**Which of the films that contain bismuth has the ionisation energy we need**

The question was which of 11 films that contain bismuth has an ionisation energy of 11.413 eV, to within 0.100 eV. I calculated the ionisation energy for one candidate at a time with HSE06@PBE in GPAW 26.7.0. These calculations start from structures relaxed earlier with PBE.

The candidates' band gaps, from calculations done earlier, are set out in this table:

| candidate | crystal structure | film | band gap (eV) |
|---|---|---|---|
| KBiS2(11-20) | R-3m | 4.2 Å | 3.09 |
| Al2GaBiO6(0001) | – | 9 Å, Bi at the surface | 4.73 |
| NbBiO4(010) | P2/c | 11.5 Å | 4.10 |
| Zr2Rh2BiSb(11-20) | R3m | 9.0 Å | 0.50 |
| Bi2Sb2Te3Se3(010) | Cm | 4.2 Å | 2.38 |
| LaBiS3(11-20) | P3m1 | 9.2 Å | 2.74 |
| NaBiS2(100) | Fdd2 | 10.2 Å | 1.51 |
| NaBiSeS(11-20) | R3m | 6.2 Å | 1.39 |
| Al4Ga6Bi5Sb5(11-20) | – | 9 Å, Bi at the surface | 1.01 |
| KBiO3(11-20) | R-3c | 6.0 Å | 1.27 |
| CsBiF6(11-20) | R-3 | 12.4 Å | 5.01 |

Within films that contain bismuth, earlier results point to a higher ionisation energy for those with a larger band gap in most cases, so I used that as a guide. I started with Zr2Rh2BiSb(11-20), which came out at 4.048 eV. That is too low, so the next candidate had a larger band gap: CsBiF6(11-20), at 5.01 eV. It gave 11.394 eV. This crystal fits the target, so no further candidates needed checking.